Finding the share of Se replaced by Te that gives GeSe (single layer) a chosen ionisation energy

Calculations with HSE06 in VASP are used to find out at which share of Se replaced by Te the ionisation energy of GeSe (single layer) equals 4.737 eV, within 0.020 eV. The crystal structures used here had been relaxed beforehand with PBE. Only the following settings are available for runs: 0, 25, 50, 75 and 100 %.

We begin at 0 % and obtain 4.922 eV.
The result at the extreme setting exceeds the target, which leaves settings on a single side. Of these, 50 % is the next to run, and it returns 4.640 eV.
From a straight line through the last two points we estimate 33 %. The closest setting available is 25 %, giving 4.732 eV.
The value falls within the tolerance, so no further runs are needed. In all, the search took three runs.